PBEsol calculations in the unnamed code are used to identify, among 11 crystals that contain indium, a crystal whose effective electron mass equals 0.28 mₑ within 0.01 mₑ. One candidate is calculated at a time. Values of the band gap from earlier calculations are given below for all candidates.

| candidate | structure | band gap (eV) |
|---|---|---|
| ScAl2InO6 | P2_1/c | 2.564 |
| Sc3InN4 | R-3m | 0.598 |
| Ga3InN4 | Cm | 0.980 |
| GaIn2AsP2 | Cm | 0.390 |
| AlIn2N3 | Immm | 0.908 |
| Al3InO6 | R-3 | 3.725 |
| YSc3InN5 | Imm2 | 0.484 |
| NaInS2 | Pna2_1 | 2.073 |
| Li2AlInSeS3 | P1 | 2.632 |
| YSc2In3N6 | Imm2 | 0.498 |
| Sr3TaIn3Si2O14 | P321 | 2.941 |

In previous results for crystals that contain indium, the band gap and the effective electron mass tend to rise together, so a larger band gap is taken to indicate a larger effective electron mass when candidates are selected.

ScAl2InO6 is calculated first and gives 0.37 mₑ. A smaller band gap is sought next because the value is too high, and NaInS2, with a band gap of 2.073 eV, gives 0.28 mₑ. With this value, the target of 0.28 mₑ is reached, and this crystal was taken as the answer after two runs.